This search looks for the strain along [001] under uniaxial stress at which ScCuTeS (Pmm2) reaches a volume per atom of 21.415 Å³, within 0.010 Å³. I ran the calculations with r2SCAN in GPAW. In this setup, runs are possible only at -3, -2, -1 and 0 %.

The first run, at -1 %, gave 21.609 Å³.

The last value was too high. Because stretching a crystal usually gives it more volume, I chose -3 % for the next run, and it gave 21.421 Å³.

The result lies within the tolerance of the target, so no further runs are needed.